A target band gap of 2.494 eV, with a tolerance of 0.008 eV, is set for ZnS (P6_3mc). The required biaxial strain in the (0001) plane is located by calculations with r2SCAN+rVV10 in VASP 6.6.1. The crystal structures had been relaxed beforehand with PBE. Runs are restricted to -1.6, -0.8, 0, +0.8 and +1.6 %.

The initial calculation is performed at 0 % and yields 2.539 eV. This is too high, and one run does not show which way to go, so a second run is made at -1.6 %. It gives 2.565 eV. The last step went the wrong way, so +0.8 %, on the other side, is run next. It gives 2.489 eV. The result is close enough to 2.494 eV, so the search is ended. In total, three runs were made. Interpolation between the runs places exactly 2.494 eV at about +0.720 %.

The table below lists every run described above, in the order performed.

```
strain (%)  band gap (eV)
0                   2.539
-1.6                2.565
0.8                 2.489
```